Question: which of 14 crystals of space group P3m1 reaches a density of 5.453 g/cm³, within 0.300 g/cm³? Candidates are taken one by one and calculated with r2SCAN in GPAW. The table below gives the known mean atomic mass of each candidate.

| candidate | mean atomic mass (u) |
|---|---|
| Ga4In2SbAs5 | 83.74 |
| Cd2HgTe2S | 118.78 |
| GaBP2 | 35.62 |
| AlGaSbP | 62.36 |
| TaAl | 103.97 |
| Ga5InAs3P3 | 65.09 |
| AlWCN | 59.21 |
| GaIn2P3 | 65.38 |
| HfTaMoC3 | 81.90 |
| LiAlS2 | 24.51 |
| SnPb5TeSe5 | 139.76 |
| SiGe4Sn | 72.89 |
| Al5BAs6 | 49.60 |
| Na12Zn2SeS7 | 32.27 |

The choice is guided by a trend seen earlier for crystals of space group P3m1. Those with a higher mean atomic mass mostly show a higher density.

1. The first candidate is Cd2HgTe2S, with a density of 6.203 g/cm³.
2. Since the value lies above the target, we take Ga4In2SbAs5, whose mean atomic mass is lower at 83.74 u. Its result is 5.413 g/cm³.

So this crystal meets the target 5.453 g/cm³, and no further candidates need to be checked.